## Share of Al replaced by Sc and the lattice parameter a of YAl3O6 (R3)

The task is to find the share of Al replaced by Sc that brings the lattice parameter a of YAl3O6 (R3) to 5.296 Å. A deviation of up to 0.020 Å is accepted. We use r2SCAN+rVV10 in the unnamed code. We can compute results at 0, 33.3, 66.7 and 100 %, and at no other setting.

At 100 %, the first run yields 5.437 Å.

The search started from an extreme setting. That run gave a value that was too high. All remaining settings therefore lie on one side. The next choice was 66.7 %, which gave 5.296 Å. This matches the target within the tolerance, so the search ends after two runs.